Finding the pressure that gives Cs2TiCl6 (Fm-3m) the minimum optical phonon frequency we want

Our goal here is a minimum optical phonon frequency of 60 cm⁻¹ for Cs2TiCl6 (Fm-3m), within 1 cm⁻¹. We vary the pressure and calculate each setting with PET-OMat-S+D3(BJ) in UPET. We can only run calculations at 0, 1.5, 3, 4.5 and 6 GPa, so those are the settings we have to work with.

Our first try is at 0 GPa, and it comes out at 51 cm⁻¹. Starting at an end of the range, we get a value that is too low. That leaves one direction to search in. 1.5 GPa comes next and gives 60 cm⁻¹. This one lands close enough to 60 cm⁻¹, inside the tolerance, and the search ends.